# A hunt through crystals that contain titanium for a target maximum instantaneous d-shell moment

Which of 12 crystals that contain titanium has a maximum instantaneous d-shell moment of 2.27 μB, within 0.01 μB? To find out, we calculate the maximum instantaneous d-shell moment with PBEsol+DMFT in w2dynamics 1.1.5 on the bands of Quantum ESPRESSO 7.5, one candidate at a time. The structures themselves were not relaxed in these calculations. That step had been done earlier with r2SCAN. DMFT describes the paramagnet at 600 K. From previous calculations, the candidates have these values of maximum lasting d-shell moment:

```
candidate            max. lasting moment of a d shell (μB)
TiCo2 (cubic Laves)                                  0.239
TiGa5Fe2 (I4/mmm)                                    1.737
ZrTiN2 (P4/mmm)                                      0.145
TiAl5Co (P4/mmm)                                     0.150
TiPt (R-3m)                                          0.244
Ti2SiGe (Cmmm)                                       0.108
TiZnO3 (R-3)                                         0.037
Ti2CoNi2Si4 (P3m1)                                   0.066
Ti2Nb4C3 (P-3m1)                                     0.110
ZrTiGe (I4/mmm)                                      0.183
Zr5TiO6 (P-6)                                        0.000
Ti4CN2 (I4/mmm)                                      0.156
```

Previous results give us a rule of thumb for crystals that contain titanium. When their maximum lasting d-shell moment is larger, their maximum instantaneous d-shell moment is mostly larger too, and this guides the choice. We start with Ti2SiGe, which comes out at 1.61 μB. That falls short of the target, which points to a larger maximum lasting d-shell moment. The choice is TiGa5Fe2, with a maximum lasting d-shell moment of 1.737 μB, and it comes out at 2.27 μB. That settles it: this crystal is the one we were after.